### Determination of the biaxial strain in the (0001) plane that yields a target volume per atom in GaAlP2 (P3m1)

For GaAlP2 (P3m1), the biaxial strain in the (0001) plane is sought at which the volume per atom comes to 20.49 Å³, with a tolerance of 0.07 Å³. The runs are PBE calculations performed in Quantum ESPRESSO. Runs can be performed at -2, -1, 0, +1 and +2 % and at no other settings.

At 0 %, the first calculation yields 20.83 Å³. The current value is too high. It is known that stretching a crystal usually gives it more volume. The search therefore moves to −2 %, which yields 20.18 Å³. A linear estimate from the last two runs gives about −1.0 %. Since −1 % is the nearest available setting, it is used next, yielding 20.50 Å³. Since this is within the tolerance, the search terminates here, having required three runs.